I want the biaxial strain in the (0001) plane at which the in-plane stress of Pb6SeS5 (P-3m1) reaches 1.9 GPa, within 0.2 GPa. I calculate it with PBE in Quantum ESPRESSO. The available settings are -2.4, -1.2, +1.2 and +2.4 %, and nothing in between.

Starting point −1.2 %. Result: −1.0 GPa. The value so far is too low. Since more stretching needs more tensile stress, I moved to +2.4 %, which gave 1.8 GPa. This is close enough to 1.9 GPa. The search ends after two runs.